# Finding the uniaxial strain along z at which BP (zinc blende) reaches a given shortest interatomic distance

We wish to determine the uniaxial strain along z for which BP (zinc blende) has a shortest interatomic distance of 1.958 Å, allowing a tolerance of 0.002 Å. Each trial is a calculation with PBEsol, carried out in the unnamed plane-wave code. Only the settings -3, -2.5, -2, -1.5, 0, +0.5, +1, +2, +2.5 and +3 % may be used for runs. Intermediate values are not accessible.

At +2.5 %, the initial run gives 1.974 Å.

As the value found so far is too high and stretching a crystal usually moves its atoms apart, the search continues with 0 %. The result at this setting is 1.957 Å.

The result is within the tolerance, so the target of 1.958 Å is met and no further runs are needed.

By interpolation between the runs, a value of precisely 1.958 Å would be expected at about +0.147 %.